Screening crystals of three elements for a chosen density

Among 11 crystals of three elements, we are looking for one with a density of 10.88 g/cm³, within 0.20 g/cm³. We compute the density for one crystal after another, using PBE in GPAW.

For every candidate we already know the mean atomic mass, listed below.

| candidate | structure | mean atomic mass (u) |
|---|---|---|
| NbRuN2 | P4/mmm | 55.5 |
| Ta2SiGe3 | Amm2 | 101.3 |
| Ga2SeS | Pmn2_1 | 62.6 |
| Y2AgGe2 | P4/mbm | 86.2 |
| PdMoSi | half-Heusler | 76.8 |
| WMo3N4 | P-6m2 | 66.0 |
| ScInN2 | P-4m2 | 46.9 |
| Ta2Si3C5 | P3m1 | 50.6 |
| TiRu4Mo3 | Cmmm | 92.5 |
| GaB5As6 | Cm | 47.8 |
| Pt3Sb2Se2 | I2_13 | 141.0 |

Earlier results give a useful rule for crystals of three elements: where the mean atomic mass is higher, the density is mostly higher as well. We let this guide the choice.

We start with ScInN2, and its density comes out as 5.11 g/cm³.

This is below the target. The next crystal is Ta2SiGe3, whose mean atomic mass of 101.3 u is higher. It gives 10.48 g/cm³.

With the value below the target, Pt3Sb2Se2 is tried next for its higher mean atomic mass of 141.0 u. The result is 10.78 g/cm³.

So this crystal is the one we wanted, and we are done.